Take 10 crystals of space group R-3c. We're looking for a density of 6.282 g/cm³, to within 0.100 g/cm³. We compute one candidate at a time, with MACE-MPA-0 in MACE.

What we know going in is the mean atomic mass of every candidate:

| candidate | mean atomic mass (u) |
|---|---|
| NbCuO3 | 40.89 |
| AlGaO3 | 28.94 |
| YTiO3 | 36.95 |
| Al5Cu | 33.08 |
| ZnSiO3 | 28.29 |
| Ba4PdO6 | 68.34 |
| ZnSe3C | 62.86 |
| MgOsO3 | 52.51 |
| GdAl7Au3 | 85.18 |
| AlInS3 | 47.60 |

Earlier results on crystals of space group R-3c tell us something. Mean atomic masses and densities mostly rise together there. A higher mean atomic mass points to a higher density. That guides the search. Let's begin with ZnSe3C. We get 4.829 g/cm³. Too low. So next we want a higher mean atomic mass. That's GdAl7Au3, at 85.18 u. It gives 7.745 g/cm³. A linear estimate from the last two results says: mean atomic mass near 73.98 u. The nearest candidate left is Ba4PdO6, with 68.34 u. Result: 6.255 g/cm³. 6.255 g/cm³ for Ba4PdO6. That's close enough to 6.282 g/cm³, and we stop after three runs.